Sought: the biaxial strain in the (001) plane that brings the density of K2TaNbO6 (P4/mmm) to 5.731 g/cm³, within 0.010 g/cm³. Each run uses PET-OMat-S in UPET 0.3.1. The available settings are -1, 0, +1 and +2 %. No other setting can be run.

At 0 %, the first calculation gives 5.637 g/cm³. It is known that stretching a crystal usually lowers its density. Because the current value is too low, the next run used -1 % and obtained 5.730 g/cm³. That result is within the tolerance, and the search stops after two runs.